# Determination of the pressure yielding a specified band gap for GaAs (wurtzite)

A band gap of 1.562 eV, within 0.010 eV, was sought for GaAs (wurtzite) by varying the pressure. All runs were performed with PBE0 in PySCF 2.15.1. The structures used had been relaxed beforehand with PBE. Results can be obtained at 0, 0.5, 1 and 2 GPa, and at no other settings.

A first run was made at 0 GPa and gave 1.435 eV. With the first run placed at the end of the range and its value found to be too low, the settings on one side were excluded. The calculation at 0.5 GPa followed and gave 1.499 eV. According to a straight line through the two latest results, the target lies at about 0.99 GPa. At 1 GPa, the nearest possible setting, 1.561 eV was obtained. With this, the target was reached to within the tolerance after three runs in total.